### A wanted volume per atom for NbIr6W (P-6m2), reached by changing the strain along [0001] under uniaxial stress

The volume per atom of NbIr6W (P-6m2) should reach 14.29 Å³ within 0.02 Å³. The strain along [0001] under uniaxial stress is varied to find the point. Method: PBEsol, program: GPAW. The available settings are -2, -1, 0, +1 and +2 %. No others can be run.

First setting 0 %. The value comes out as 14.43 Å³. The result is too high. From physics, stretching a crystal usually gives it more volume. That points to −2 % as the next setting. −2 % gives 14.28 Å³.

The value is within the tolerance. The target was 14.29 Å³. Runs made: two runs. Interpolation between the runs puts exactly 14.29 Å³ at about −1.87 %.